Among 8 crystals that contain indium, we look for one whose maximum zone-centre phonon frequency without LO shift comes to 730.0 cm⁻¹ within 20.0 cm⁻¹, calculating the maximum zone-centre phonon frequency without LO shift with PET-OMat-S in UPET for one candidate after another. The mean nearest-neighbour distance of each candidate is already known from earlier calculations and is listed in the following table.

| candidate | structure | mean nearest-neighbour distance (Å) |
|---|---|---|
| Ga3InSb2As2 | Amm2 | 2.591 |
| Ga3In3WO12 | R3 | 1.976 |
| Y2InPdSn4 | P4/mmm | 3.169 |
| ScAlIn2N4 | R3m | 2.232 |
| In6Bi2Sb3P | Cm | 2.791 |
| AlGa4In3Sb8 | Pm | 2.723 |
| La2ScInO6 | P4/mmm | 2.216 |
| In2B2AsN3 | Pmm2 | 1.864 |

Earlier results for crystals that contain indium show that those with a larger mean nearest-neighbour distance mostly have a lower maximum zone-centre phonon frequency without LO shift. This guides the choice among the candidates. A first calculation, for AlGa4In3Sb8, gives 289.5 cm⁻¹. To raise the result, a crystal with a smaller mean nearest-neighbour distance is chosen, namely Ga3In3WO12 at 1.976 Å, and it yields 828.0 cm⁻¹. On a linear estimate from the last two results, the target corresponds to a mean nearest-neighbour distance of roughly 2.112 Å. The closest remaining candidate is La2ScInO6, at 2.216 Å, which yields 728.1 cm⁻¹. This is the crystal that was sought, and the search ends here.